The task is to find, among 10 crystals of space group I4/mmm, a crystal whose Fermi velocity is 3.2 ×10⁵ m/s to within 0.3 ×10⁵ m/s. Each candidate is calculated separately using VASP with PBE.

Here are the known values of the volume per atom for the candidates, taken from earlier calculations.

```json
[
  {"candidate": "Pt2Si", "volume per atom (Å³)": 15.794},
  {"candidate": "AgSn2", "volume per atom (Å³)": 24.297},
  {"candidate": "CuSn2", "volume per atom (Å³)": 22.131},
  {"candidate": "NiCuIr2", "volume per atom (Å³)": 13.070},
  {"candidate": "AuSn2", "volume per atom (Å³)": 24.291},
  {"candidate": "Co", "volume per atom (Å³)": 11.041},
  {"candidate": "Ni2Mo", "volume per atom (Å³)": 12.471},
  {"candidate": "TaAl2Cu", "volume per atom (Å³)": 15.595},
  {"candidate": "Ge2Sn", "volume per atom (Å³)": 22.034},
  {"candidate": "MoGe2", "volume per atom (Å³)": 15.399}
]
```

I used a trend from earlier results for crystals of space group I4/mmm. Those with a larger volume per atom mostly also have a higher Fermi velocity. I started with AgSn2. Its Fermi velocity comes out as 9.6 ×10⁵ m/s. Since the result is too high, I moved to Pt2Si, whose volume per atom is smaller at 15.794 Å³. The result is 10.4 ×10⁵ m/s. The rule of thumb failed for Pt2Si, whose result moved away from the target. The volume per atom alone does not settle it, so the search continues. Since the result is too high, I moved to Co, whose volume per atom is smaller at 11.041 Å³. The result is 3.4 ×10⁵ m/s. This crystal is the one that matches the target of 3.2 ×10⁵ m/s, so the search is complete.